Selection among crystals that contain copper of a crystal with a prescribed mean nearest-neighbour distance

It is asked which of 10 crystals that contain copper has a mean nearest-neighbour distance of 2.9503 Å, within 0.0200 Å. The mean nearest-neighbour distance is calculated with r2SCAN in GPAW 26.7.0 for one candidate at a time. For all candidates the mean atomic mass is known in advance. The values are given in the following table.

```
candidate  structure  mean atomic mass (u)
ScAl8Cu4      I4/mmm                    40
CuTe        P6_3/mmc                    96
CuAu2Bi      Heusler                   167
CdCu2GeS4     Pmn2_1                    55
CuAuPdSn        Pmm2                   121
LaCuO2          R-3m                    59
CaCuAs      P6_3/mmc                    60
In2Cu      CdI2 type                    98
CuBSe2         I-42d                    58
InCuSe2         P3m1                    84
```

The selection makes use of the observation, from earlier results for crystals that contain copper, that a higher mean atomic mass is mostly accompanied by a larger mean nearest-neighbour distance.

The search begins with LaCuO2, and its mean nearest-neighbour distance is found to be 1.9678 Å. The value is too low. The next candidate is therefore CuAu2Bi, whose mean atomic mass is higher, at 167 u, and for which 2.9407 Å is obtained. With this, the crystal that was sought has been found.